My aim in this section is to find the biaxial strain in the (001) plane at which SnO2 (rutile) attains a maximum zone-centre phonon frequency without LO shift of 654.8 cm⁻¹, to within 5.0 cm⁻¹. The calculations were done with PET-OMat-S, using UPET. Calculations are available only at the following settings: -3, -1.5, 0, +1.5 and +3 %.

The first run, at 0 %, gives 704.1 cm⁻¹. The result exceeds the target. To learn which way to proceed, I ran a second calculation at −1.5 %, with the result 729.0 cm⁻¹.

From the last two runs, a linear estimate puts the target at roughly +3.0 %. At +3 %, the nearest available setting, the result is 654.6 cm⁻¹. That is close enough to 654.8 cm⁻¹, and the search is complete.